## Adjusting pressure to reach a target volume per atom for Cd2GeSnO6 (R3)

Which pressure gives Cd2GeSnO6 (R3) a volume per atom of 11.3 Å³, within 0.1 Å³? Each run is a PBE calculation in VASP 6.6.1. Runs are limited to 0, 4, 8, 12 and 16 GPa.

First run at 0 GPa: 11.9 Å³. Current value: too high. It is known that pressure lowers the volume per atom. This points to 4 GPa as the next setting, and it gives 11.6 Å³.

Drawing a straight line through the last two results gives about 8.0 GPa. 8 GPa is the nearest setting and yields 11.3 Å³. That lies close enough to the target of 11.3 Å³, and the search stops here after three runs.